Finding the share of Al replaced by In that gives AlP (zinc blende) the wanted density

Problem: at which share of Al replaced by In does the density of AlP (zinc blende) reach 4.22 g/cm³, to within 0.10 g/cm³? We answer this with WC calculations in SIESTA. Keep in mind that calculations are available only at 0, 25, 50, 75 and 100 %, so the answer has to be one of these settings.

At 0 %, the first calculation yields 2.32 g/cm³. A value that is too low at an extreme setting leaves only one direction open. Accordingly, 50 % was examined next, and it gave 3.66 g/cm³.

Fitting a straight line to the last two results suggests 71 %. Rounding to the nearest available setting, we run 75 % and get 4.20 g/cm³. The target is met within the tolerance, and the search is complete.